Here's the question. We have 10 films that contain magnesium. Which one has an ionisation energy of 4.944 eV, within 0.030 eV? We calculate the ionisation energy with r2SCAN in the unnamed plane-wave code, one candidate at a time.

Earlier calculations gave the band gap for every candidate. The table lists them.

```
candidate,crystal structure,film,band gap (eV)
Mg4ZnO5(010),Immm,8.4 Å,3.401
MgSiP2(110),I-42d,4.1 Å,1.681
MgZn2Cd2Te5(11-20),R3m,6.7 Å,2.148
MgCdO2(10-10),R-3m,3.6 Å,0.761
MgTe(001),rock salt,14.9 Å,1.021
Mg6Se5S(010),C2/m,5.7 Å,0.742
MgZn2P2(11-20),P-3m1,7.8 Å,1.391
MgZnCdP2(11-20),–,"8 Å, Cd at the surface",0.688
Mg2Zn2HgSe5(100),I-4m2,6.2 Å,1.770
CaMg2Sb2(10-11),P-3m1,17.7 Å,1.180
```

We look at earlier results for films that contain magnesium. Those with a larger band gap mostly show a higher ionisation energy. So we choose with that in mind.

1. Start with CaMg2Sb2(10-11). It comes out at 5.162 eV.
2. Above target. Next is MgCdO2(10-10), whose band gap is smaller, at 0.761 eV. We get 4.936 eV.

That is within the tolerance of the target. So we have found it, after two runs.